## Finding a target refractive index among crystals of space group P4/mmm

Among 12 crystals of space group P4/mmm, we looked for one with a refractive index of 1.587, within 0.040. The refractive index was calculated with PBEsol in VASP, candidate by candidate.

Earlier calculations gave the minimum direct gap of each candidate. The table lists them.

| candidate | minimum direct gap (eV) |
|---|---|
| NaAgCl2 | 3.272 |
| YBi2ClO4 | 1.527 |
| Na2BrCl | 4.471 |
| CsLiNb2O6 | 1.489 |
| Ba3ZrHf2O9 | 3.476 |
| BaNa4S2Cl2 | 2.360 |
| AlTlF4 | 4.272 |
| CsMg4P3 | 1.325 |
| Na2CaOF2 | 2.180 |
| CsKF2 | 5.152 |
| Mg2SeS | 2.214 |
| NaTlCl2 | 3.103 |

The choice followed earlier results for crystals of space group P4/mmm. In these, the refractive index was mostly lower where the minimum direct gap was larger.

First came AlTlF4. Its refractive index was 1.682. Above the target. A crystal with a larger minimum direct gap was needed. We took Na2BrCl (4.471 eV), which gave 1.659. This was too high. We picked CsKF2, with a larger minimum direct gap of 5.152 eV. The result was 1.493. The target window for minimum direct gap was set at 4.471 eV to 5.152 eV. It followed from the earlier results and the rule that guided the search. No candidate left untried had a minimum direct gap inside it. The nearest value was Na2BrCl's, 1.659. The search ended there.